I looked for the biaxial strain in the (010) plane at which the volume per atom of Ge2SeS (Pmn2_1) comes to 21.879 Å³, within 0.040 Å³, using rev-vdW-DF2 in VASP. The setup allows runs at -0.8, 0, +0.8 and +1.6 % and at no other settings.

Starting at 0 % gives 22.181 Å³. The value so far is too high. Since stretching a crystal usually gives it more volume, the next run was -0.8 %, which gave 21.886 Å³. The result is within the tolerance. The search is finished after two runs.